Calculations with PET-OMat-S in UPET are used to determine the biaxial strain in the (0001) plane at which Ga5As4P (R3m) attains a mean nearest-neighbour distance of 2.4682 Å, to within 0.0006 Å. The calculations, however, can be carried out only at the settings 0, +0.5, +1 and +1.5 %, and the answer must therefore be sought among these values.

We begin at +1 %, where the calculation gives 2.4670 Å. It is known that stretching a crystal usually moves its atoms apart. With the current value too low, this fixes the side on which the search must continue, and the run with +1.5 % returned 2.4685 Å. This lies within the tolerance, and the search ends here. An interpolation between the runs places the point of exactly 2.4682 Å at about +1.400 %.